Which of the crystals that contain sulfur has the maximum zone-centre phonon frequency without LO shift I need

This page records a search among 11 crystals that contain sulfur for a maximum zone-centre phonon frequency without LO shift of 261.76 cm⁻¹ (tolerance 9.00 cm⁻¹). Calculations were done one by one with rev-vdW-DF2 in Quantum ESPRESSO 7.5. For each candidate, the mean nearest-neighbour distance from earlier calculations is as follows.

```
candidate  structure  mean nearest-neighbour distance (Å)
Al2SeS         P-6m2                                 2.40
SnS             Cmcm                                 2.60
SnS           P4/nmm                                 2.74
Al2SeS         P-3m1                                 2.40
In2SeS         P-3m1                                 2.61
WMoS4          P-6m2                                 2.41
SnS2       CdI2 type                                 2.60
In2SeS         P-6m2                                 2.61
MoS2        P6_3/mmc                                 2.41
AlSnPS          P3m1                                 2.45
Al2SeS           R3m                                 2.40
```

In earlier results for crystals that contain sulfur, the maximum zone-centre phonon frequency without LO shift is mostly lower when the mean nearest-neighbour distance is larger. This trend guides the choice.

The search starts at SnS2, whose maximum zone-centre phonon frequency without LO shift is 327.10 cm⁻¹.

Since the result is above the target, I picked In2SeS (P-3m1), with a larger mean nearest-neighbour distance of 2.61 Å. Its result is 267.37 cm⁻¹.

This crystal is the match, and the search is finished after two runs.